We search 12 crystals that contain aluminium for a band gap of 4.3 eV, within 0.2 eV, using RPBE calculations in Quantum ESPRESSO, one candidate after another. Structures were not relaxed with the method used here but earlier, with PBE. Below, the known mean atomic mass of each candidate is listed:

```
candidate,mean atomic mass (u)
ScAlN2 (P3m1),24.99
ScAlO3 (R32),23.99
Al3Ga5O12 (P1),31.08
LaAl3Cu (I4mm),56.68
Al5As3P2 (R3m),42.16
Hf2VAlO8 (I-4),46.91
ScAlGa2O6 (Cm),30.74
AlGa2Sb3 (P3m1),88.62
Al2O3 (R-3c),20.39
Al3Ga2P5 (I-4m2),37.53
Al3W2 (Fmmm),89.73
AlGa2N3 (P3m1),34.74
```

The choice is guided by earlier results for crystals that contain aluminium, where a smaller band gap is mostly found together with a higher mean atomic mass.

The first candidate is ScAlN2, with a band gap of 3.0 eV. Since the result is too low, we pick a crystal with a lower mean atomic mass, namely Al2O3 (20.39 u), and get 6.0 eV. Drawing a straight line through the last two results gives a mean atomic mass of about 23.00 u. The closest remaining candidate is ScAlO3, at 23.99 u, which gives 4.4 eV. That is within the tolerance, so this crystal is the answer, found after three runs.